Target: a volume per atom of 25.4 Å³ for La2ScIn9 (P-3m1), within 0.1 Å³. Setting: biaxial strain in the (0001) plane. Method: PBEsol in VASP 6.6.1. Runs can be done only at 0, +1, +2 and +3 %, and at no other settings.

The search opens with a run at 0 %. The result is 24.8 Å³. The value so far is too low. Since stretching a crystal usually gives it more volume, the next run uses +1 %, which gives 25.1 Å³. Using a straight line through the two latest runs, the estimate is about +2.0 %. The nearest setting available is +2 %. Result: 25.4 Å³. That falls within tolerance, which finishes the search in three runs.